Finding the share of B replaced by Ga that gives CsBSe3 (P2_1/c) a target lattice parameter b

At which share of B replaced by Ga does the lattice parameter b of CsBSe3 (P2_1/c) reach 13.2162 Å, within 0.0100 Å? We answer this with PBE calculations in GPAW. We can only run the calculation at the following settings: 0, 25, 50, 75 and 100 %.

Our first calculation is at 75 %. It gives 13.2704 Å. That is too high, and from a single run we cannot tell which way to go. A second run at 100 % gives 13.2957 Å. From the last two runs, a straight line suggests 21 %. We take the nearest available setting, 25 %, and obtain 13.1657 Å. A straight line through the last two runs reaches the target at about 54 %. The nearest setting available is 50 %, and it gives 13.2141 Å. Since this lies within the tolerance, we stop here.